The question here is the strain along [11-20] under uniaxial stress at which the mean nearest-neighbour distance of GeSiC2 (P-6m2) comes to 1.8308 Å, within 0.0003 Å. It is answered by calculations with rev-vdW-DF2 in Quantum ESPRESSO 7.5. Calculations can be done at -1, -0.5, 0, +0.5 and +1 % and at no other setting.

Starting at 0 %, the result is 1.8300 Å.
It is known that stretching a crystal usually moves its atoms apart. With the current value too low, the search continues at +0.5 %, which yields 1.8308 Å.
This agrees with 1.8308 Å to within the tolerance, and the search is complete.